For W (bcc), which thickness of a film with (110) faces gives a density of states near the Fermi level of 0.782 states/eV per atom, within 0.010 states/eV per atom? Each run is an r2SCAN calculation in GPAW 26.7.0. The atomic positions and cells were relaxed with PBEsol before this step. The set of possible settings is fixed. It consists of 4.5, 6.7, 8.9 and 11.2 Å.

The first run is at 11.2 Å. It gives 0.627 states/eV per atom.

The first run used a setting at one end of the range. Its result was too low. Only settings on one side remain. The next run uses 6.7 Å and gives 0.780 states/eV per atom. The result is close enough to the target 0.782 states/eV per atom. No further run is needed.